Question: what biaxial strain in the (010) plane gives FeIr2MoB2 (Pmn2_1) a maximum atomic spin moment of 2.150 μB, within 0.010 μB? Runs at several settings with PBEsol in GPAW answer it. Only the following settings can be run: -2, -1, 0, +1 and +2 %.

We start at 0 % and obtain 2.170 μB. Too high. One run alone does not tell which way to move, so a second run follows at -1 %, giving 2.122 μB. No available setting meets the tolerance. The target 2.150 μB falls between the results of the neighbouring settings -1 % and 0 %. Of these, 0 % comes closest, at 2.170 μB. Drawing a straight line between the two results, the target would be reached at about -0.4 %.